This workflow searches for the biaxial strain in the (001) plane that brings the volume per atom of H4SeCN2 (P-42_1m) to 13.955 Å³ (tolerance 0.040 Å³). Each run is an r2SCAN+D3(BJ) calculation in the unnamed code. Calculations can be carried out only at 0, +1, +2 and +3 %, so any answer is restricted to these settings.

The first run, at 0 %, gives 13.648 Å³. Because stretching a crystal usually gives it more volume and the current value is too low, the workflow selects +1 % as the next setting. It returns 13.960 Å³.

That is within the tolerance of the target value, and no further runs are needed. For reference, interpolating between runs places exactly 13.955 Å³ at around +0.98 %.